We now ask at which share of In replaced by Al the band gap of In4BP5 (Cm) reaches 0.82 eV, to within 0.04 eV, and we answer this with calculations using vdW-DF-C09 in SIESTA. In answering this, we are restricted to the settings at which a run can be made, namely 0, 25, 50, 75 and 100 %.

The search opens with a run at 50 %, which gives 0.71 eV.

We are below the target and need a second point to see which way to go. At 100 % the calculation gives 1.12 eV.

A straight line through the last two runs reaches the target at about 63 %. The nearest available setting is 75 %, which gives 0.80 eV.

Since this is within the tolerance of the target, the search ends at this point.